Our task is to find the strain along [001] under uniaxial stress for which the transverse strain of Mo (bcc) comes to 0.436 %, allowing a deviation of 0.070 %. The calculations are done with SG4 in VASP 6.6.1. Only a fixed set of settings is available for the runs, namely -2.4, -1.2, +1.2 and +2.4 %.

The first run, at +2.4 %, gives -0.573 %.
The result so far is too low. Since a crystal that is stretched in one direction usually shrinks across it, the next setting should lie on the side that corrects this, so we ran -1.2 %, which gave 0.299 %.
Since the last step helped but did not reach the target, we take -2.4 %, further along, and get 0.629 %.
Here the search stops without success. Settings -2.4 % and -1.2 % sit next to each other, and their results fall on either side of 0.436 %, but neither is close enough. The nearer one is -1.2 %, which gave 0.299 %. Drawing a straight line between the two results puts the target at roughly -1.7 %.